At which biaxial strain in the (0001) plane does the volume per atom of CdSe (wurtzite) reach 29.11 Å³, within 0.04 Å³? SevenNet-0+D3(BJ) calculations in SevenNet answer this. No setting other than -0.75, 0, +0.75 and +1.5 % can be run.

Starting at 0 %, the value is 28.80 Å³.

So far the result is too low. Because stretching a crystal usually gives it more volume, the search moves to +0.75 %. The result there is 29.00 Å³.

Drawing a straight line through the last two points puts the target near +1.16 %. At +1.5 %, the nearest available setting, the value is 29.20 Å³.

No available setting reaches 29.11 Å³ within tolerance. The target lies between the results for +0.75 % and +1.5 %, and +1.5 % is the closer, at 29.20 Å³. A linear estimate places the target at about +1.16 %.